Finding the right strain along [111] under uniaxial stress for a chosen uniaxial stress in BaSnO3 (cubic perovskite)

We look for the strain along [111] under uniaxial stress that gives BaSnO3 (cubic perovskite) a uniaxial stress of 1.09 GPa, within 0.20 GPa. Each run is a PBEsol calculation in Quantum ESPRESSO 7.5. Runs were possible at a fixed set of settings only. These were -1, -0.5, +0.5 and +1 %.

A first calculation at −0.5 % gives −1.23 GPa. The search tries +1 % next and gets 2.29 GPa. The reason for this choice is simple. The value was too low, and more stretching needs more tensile stress.

A linear estimate from the last two results points to about +0.49 %. We run the closest setting, +0.5 %, and get 1.14 GPa. The target is reached, and the search ends after three runs.